### The thickness of a film with (110) faces at which HgS (zinc blende) reaches a target electron affinity

We look for the thickness of a film with (110) faces at which the electron affinity of HgS (zinc blende) reaches 4.7 eV within 0.1 eV, and answer this with PBEsol calculations in Quantum ESPRESSO. Only the settings 4.2, 6.2, 8.3 and 10.4 Å are open to calculation.

The search begins at 10.4 Å, where the result is 5.0 eV. A first result above the target at the outermost setting leaves only one direction open. The search therefore turns to 8.3 Å and finds 4.9 eV. We move further in the same direction, to 6.2 Å, since the last step falls short. This yields 4.7 eV. The value falls within the tolerance, and the search concludes here.